### A search over biaxial strain in its plane for the wanted electron affinity of Sb6Te8S (single layer)

Take Sb6Te8S (single layer). We change its biaxial strain in its plane until the electron affinity is 4.71 eV, within 0.02 eV. The calculations are PBEsol, done in Quantum ESPRESSO 7.5. The catch is that runs exist for 0, +0.8, +1.6 and +2.4 % and for nothing in between.

At 0 %, the first run gives 4.37 eV. At the extreme setting used first, the computed value is too low. The remaining settings lie on a single side, and +0.8 % is taken next. It gives 4.48 eV. The last two runs define a straight line. That line reaches the target around +2.47 %. So we go to +2.4 %, which gives 4.71 eV. That result falls inside the tolerance. The search ends here, with three runs in total.